Finding the biaxial strain in the (001) plane that gives GeSnO2 (P4/nmm) a target minimum direct gap

We look for the biaxial strain in the (001) plane at which GeSnO2 (P4/nmm) has a minimum direct gap of 2.08 eV, within 0.01 eV, and run r2SCAN+rVV10 calculations in VASP to find it. The data set contains runs at 0, +1.5, +3 and +4.5 % only.

A first run at 0 % returns 2.23 eV.

A value that is too high at the outermost setting leaves only one direction open. The search therefore tries +3 % next and obtains 2.12 eV.

A linear estimate from the last two runs puts the target near +4.1 %. We run at +4.5 %, the closest setting available, and obtain 2.06 eV.

Between +3 % and +4.5 % the result passes the target of 2.08 eV, but both values stay outside the tolerance and no further setting is available. The best result is 2.06 eV, at +4.5 %. A straight line through the two results reaches the target at about +4.0 %.